The volume per atom of K8LiAlP4 (C2/m) was calculated with SevenNet 0.13.0 at the SevenNet-l3i5 level for several values of the biaxial strain in the (010) plane, until a value of 37.900 Å³ was reached within 0.040 Å³. No runs are possible at settings other than 0, +0.5, +1 and +1.5 %.

A first run at 0 % gave 37.069 Å³. The value obtained so far was too low. Since stretching a crystal usually gives it more volume, the search moved to +0.5 %, which gave 37.341 Å³. A linear estimate from the previous two runs suggests +1.53 %. Accordingly, +1.5 % was chosen as the nearest available setting, yielding 37.885 Å³. The deviation from the target of 37.900 Å³ is smaller than the tolerance, and the search was stopped at this point.